**Minimum direct gap of BaTiO3 (cubic perovskite) as a function of strain along [110] under uniaxial stress**

At which strain along [110] under uniaxial stress does the minimum direct gap of BaTiO3 (cubic perovskite) reach 1.84 eV, within 0.02 eV? Calculations with TPSS in VASP answer this. These calculations start from structures already relaxed with r2SCAN. The settings available for runs are -3.6, -2.4, -1.2 and 0 %, and no others.

A run at 0 % comes first. It gives 1.96 eV. The first run at an extreme setting gave a value that was too high. This leaves settings on one side only. We therefore try -1.2 %. The result is 1.89 eV. A straight line through the last two runs reaches the target at about -2.1 %. The nearest available setting is -2.4 %. It gives 1.81 eV. Between -2.4 % and -1.2 % the result passes the target of 1.84 eV. Still, neither setting comes within the tolerance. We report -2.4 %, with 1.81 eV, as the closest. The target would be reached at about -1.9 % on a straight line between them.